The question here is which of 12 crystals of space group P6/mmm has a volume per atom of 28.04 Å³, within 0.70 Å³. The volume per atom is calculated one candidate at a time with PBE in the unnamed plane-wave code.

For every candidate, the mean atomic mass is already available, as shown below.

| candidate | mean atomic mass (u) |
|---|---|
| La5O | 118 |
| ZnCd2Se2S | 80 |
| Si3B2 | 21 |
| Si5S | 29 |
| TiTe2 | 101 |
| RuC2 | 42 |
| Na2Sc | 30 |
| Pd2PtS3 | 84 |
| TaRuGe3 | 100 |
| Li2O | 10 |
| GdO4 | 44 |
| InB2As3 | 60 |

Earlier results for crystals of space group P6/mmm show that those with a higher mean atomic mass mostly also have a larger volume per atom. This was used to guide the choice of candidates.

The search starts with RuC2, which gives 16.06 Å³. The result lies below the target, so TaRuGe3 is tried next, as its mean atomic mass is higher (100 u). It gives 23.92 Å³. Since the result is below the target, a crystal with a higher mean atomic mass is chosen next. This is La5O, whose mean atomic mass is 118 u, and it gives 28.26 Å³. The result is within the tolerance, which means this crystal is the answer, found after three runs.